## Adjusting the biaxial strain in the (0001) plane to obtain a target maximum zone-centre phonon frequency without LO shift for Mg (hcp)

To locate the biaxial strain in the (0001) plane giving a maximum zone-centre phonon frequency without LO shift of 219.8 cm⁻¹ (within 0.5 cm⁻¹) for Mg (hcp), a series of SevenNet-l3i5 calculations was run in SevenNet. The grid of settings comprised 0, +0.5, +1 and +1.5 % only.

The search began at 0 %, where the value was 212.9 cm⁻¹. Since the result from the extreme setting used first was too low, all remaining candidates lay on one side of it. The run with +1 % followed and yielded 220.0 cm⁻¹. The value was within the tolerance, and the search was complete after two runs.